## A target surface energy among films with (11-20) faces

The aim of this search is to find which of 12 films with (11-20) faces has a surface energy of 0.34 J/m², within 0.05 J/m². The surface energy is calculated with PBEsol in Quantum ESPRESSO 7.5 for one candidate at a time.

Earlier calculations give the mean nearest-neighbour distance for each candidate, as shown in the following table.

\begin{tabular}{lrrr}
\hline
candidate & crystal structure & film & mean nearest-neighbour distance (Å) \\
\hline
Zn4HgS5(11-20) & R3m & 3.8 Å & 2.26 \\
Hg5Te3Se2(11-20) & R3m & 6.8 Å & 2.68 \\
SnPb4Te3S2(11-20) & R-3m & 4.4 Å & 2.83 \\
ZrHf3N4(11-20) & R-3m & 4.8 Å & 2.19 \\
CrCuS2(11-20) & R3m & 5.2 Å & 2.23 \\
Al3Rh(11-20) & P-6m2 & 4.4 Å & 2.52 \\
Al2Ni(11-20) & CdI2 type & 7.0 Å & 2.39 \\
SrCa3O4(11-20) & R-3m & 3.4 Å & 2.16 \\
LaCuO3(11-20) & R-3c & 8.2 Å & 1.97 \\
In2NiCu2Au(11-20) & P3m1 & 4.4 Å & 2.55 \\
HgGeSb2(11-20) & R3m & 9.0 Å & 2.66 \\
Si5Ge4C(11-20) & R3m & 5.6 Å & 2.26 \\
\hline
\end{tabular}

Earlier results suggest a useful rule for films with (11-20) faces: where the mean nearest-neighbour distance is larger, the surface energy is mostly lower. The search followed this rule in choosing candidates. The first candidate is CrCuS2(11-20), and its surface energy comes out as 0.78 J/m². As this is above the target, the next candidate is Al2Ni(11-20), whose mean nearest-neighbour distance of 2.39 Å is larger. Its calculation yields 1.58 J/m². For Al2Ni(11-20), the value moved away from the target rather than towards it. The mean nearest-neighbour distance therefore does not determine the outcome on its own, and the search goes on. Since the result lies above the target, the next candidate should have a larger mean nearest-neighbour distance. This is Hg5Te3Se2(11-20), with 2.68 Å, and its calculation gives 0.19 J/m². A linear estimate from the two most recent results places the target near a mean nearest-neighbour distance of 2.65 Å. Among the crystals left, HgGeSb2(11-20), with 2.66 Å, is closest and yields 0.33 J/m². With this result the search is complete: this crystal is the one that was looked for, and it took four runs to find it.